The question is at which biaxial strain in the (0001) plane the mean nearest-neighbour distance of WMo3TeS7 (P3m1) comes to 2.4539 Å, within 0.0010 Å. The runs use GFN1-xTB in tblite. Runs are possible only at -2, -1, 0, +1 and +2 %.

The search starts at 0 %. The result is 2.4662 Å. The value is too high. We know that stretching a crystal usually moves its atoms apart. So we move to -2 %. The result is 2.4539 Å. The target 2.4539 Å is met within the tolerance. The search ends here.